I looked for the pressure that gives Ca2TaBiO6 (I4/m) a lattice parameter c of 8.38 Å, allowing 0.01 Å either way. The calculations use optB88-vdW in CP2K 2026.2. The available runs cover 0, 2, 4 and 8 GPa and nothing in between.

The run at 0 GPa comes out at 8.47 Å. With the value too high, I used what is known from physics: pressure usually shortens the lattice parameters. That pointed me to 2 GPa, and the run gave 8.45 Å. By a linear estimate from the last two runs, the target lies near 9.0 GPa. I run the closest available setting, 8 GPa, and get 8.38 Å. This lies close enough to the target of 8.38 Å, and I stopped after three runs.